Which of these 10 point defects in crystals that contain zirconium has a defect formation energy of 3.948 eV, within 0.200 eV? To find out, we calculate the defect formation energy candidate by candidate, with r2SCAN+D3(BJ) in VASP 6.6.1. From earlier calculations, the outward shift of the neighbours of each candidate is already known. The values are listed below.

| candidate | crystal structure | defect | mean outward shift of neighbours (Å) |
|---|---|---|---|
| ZrSeS | P3m1 | S vacancy, cell of 26 atoms | 0.35 |
| ZrHfS4 | P2/m | Zr-on-Hf antisite, cell of 24 atoms | 0.02 |
| ZrHfSeS3 | P3m1 | S vacancy (site 2 of 3), cell of 23 atoms | 0.08 |
| ZrCl3 | P6_3/mcm | Zr vacancy, cell of 23 atoms | 0.05 |
| ZrHfTe2S2 | Pm | S vacancy (next to 2 Hf and 1 Zr), cell of 23 atoms | 0.40 |
| Zr2Pt3Se7S3 | P3m1 | Pt vacancy (site 1 of 3), cell of 44 atoms | 0.11 |
| ZrIN | R-3m | Zr vacancy, cell of 23 atoms | 0.19 |
| ZrWSeS3 | P3m1 | S-on-Se antisite, cell of 24 atoms | -0.03 |
| ZrHfSnSe6 | P3m1 | Se vacancy (site 5 of 6), cell of 35 atoms | 0.07 |
| ZrTiSe2S2 | P3m1 | S-on-Se antisite (next to 3 Ti), cell of 24 atoms | -0.03 |

Among point defects in crystals that contain zirconium, a larger outward shift of the neighbours has mostly gone together with a higher defect formation energy in earlier results. This helps us decide which candidate to try next.

The first candidate is the Zr vacancy in ZrIN, and its defect formation energy comes out as 10.467 eV.

That lies above the target, so we look for a smaller outward shift of the neighbours. The choice is the S-on-Se antisite in ZrWSeS3, whose outward shift of the neighbours is -0.03 Å, and the result is -0.374 eV.

From a linear estimate based on the last two runs, the target should lie at an outward shift of the neighbours near 0.06 Å. The closest candidate left is the Zr vacancy in ZrCl3, with 0.05 Å. Its result is -6.905 eV.

For the Zr vacancy in ZrCl3, the value went the wrong way, contrary to the rule of thumb. The outward shift of the neighbours evidently does not decide everything, and the search goes on. We are below the target, and a crystal with a larger outward shift of the neighbours comes next: the S vacancy in ZrHfSeS3, at 0.08 Å. Its result is 4.725 eV.

The last two results give a linear estimate. The target should lie at an outward shift of the neighbours of about 0.08 Å. Among those left, the Se vacancy in ZrHfSnSe6 is closest at 0.07 Å. It yields 3.787 eV.

This crystal is the one we were looking for, so the search ends here.